This section searches 12 crystals that contain magnesium for a formation energy of -2.436 eV/atom, with a tolerance of 0.100 eV/atom. The calculations use LDA in GPAW and proceed candidate by candidate.

For each candidate, the volume per atom is already known from previous calculations. The table below shows these values.

```
candidate           volume per atom (Å³)
MgCdTe2 (R3m)                       32.4
MgSnSeS (R3m)                       21.6
CsMgAgSe2 (P-4m2)                   29.1
MgZnO2 (P3m1)                       11.3
MgTiO3 (P4mm)                       11.7
MgGeO3 (R-3)                         9.5
Mg8SeS7 (P3m1)                      22.2
MgZn4CdO6 (R3)                      11.9
CaMg2C3N6 (C2/m)                    11.4
MgIn3 (Cu3Au type)                  22.7
Mg2HfGeO6 (R3)                      10.2
Mg4TeSe3 (P-43m)                    26.9
```

The choice is guided by a trend seen in earlier results for crystals that contain magnesium. In these, the formation energy is mostly higher where the volume per atom is larger.

A first calculation for CsMgAgSe2 gives a formation energy of -0.406 eV/atom. The result exceeds the target. We therefore turn to MgZn4CdO6, whose volume per atom of 11.9 Å³ is smaller. Its value is -1.812 eV/atom. The next candidate, MgGeO3, has a smaller volume per atom of 9.5 Å³, since the last result was too high. It gives -2.505 eV/atom. This lies within the tolerance. This crystal is the one that was sought.